## Search among films with (100) faces for a target ionisation energy

Calculations with r2SCAN in VASP were run on 16 films with (100) faces, one at a time, to find one whose ionisation energy reached 8.237 eV within 0.100 eV.

The table below records the mean nearest-neighbour distance of the candidates, taken from earlier calculations.

```
candidate        crystal structure    film  mean nearest-neighbour distance (Å)
SrBrF(100)                  P4/nmm  10.4 Å                               2.6785
AlGa4Sb5(100)                 Imm2   8.8 Å                               2.6459
HfSiO4(100)                P-42_1m   6.7 Å                               1.6937
Pb2SeS(100)                 P4/nmm   8.5 Å                               2.7958
ZrGeO4(100)                   Cmmm  13.1 Å                               1.9069
Sn3TeSe2(100)                 Immm   4.4 Å                               2.7913
MgCd2S3(100)                Pmn2_1   4.1 Å                               2.4143
TiGeO4(100)                P-42_1m   9.1 Å                               1.8498
GaAlN2(100)                 Pca2_1   5.4 Å                               1.8066
Al2InSb3(100)                I-4m2  11.1 Å                               2.6962
KCdSb(100)                  P4/nmm  19.2 Å                               3.1253
GaTlSe2(100)                I4/mcm   8.0 Å                               2.6298
Zn2AgBO4(100)                I-42m   4.7 Å                               1.7140
Cd5TeSe2S2(100)              I-4m2   8.6 Å                               2.5769
Zn5SeS4(100)                  Imm2   3.8 Å                               2.2589
Hg3Te2Se(100)                I-4m2   6.8 Å                               2.7273
```

Earlier results for films with (100) faces showed that those with a larger mean nearest-neighbour distance mostly had a lower ionisation energy. This guided the choice of candidates. Started with Cd5TeSe2S2(100), which gave 5.652 eV. Below target, so the search went to Zn2AgBO4(100), whose mean nearest-neighbour distance of 1.7140 Å is smaller. Result: 6.480 eV. The last result was below the target. Next was HfSiO4(100), chosen for its smaller mean nearest-neighbour distance of 1.6937 Å, and it gave 8.160 eV. The value fell within the tolerance, so the search ended with this crystal.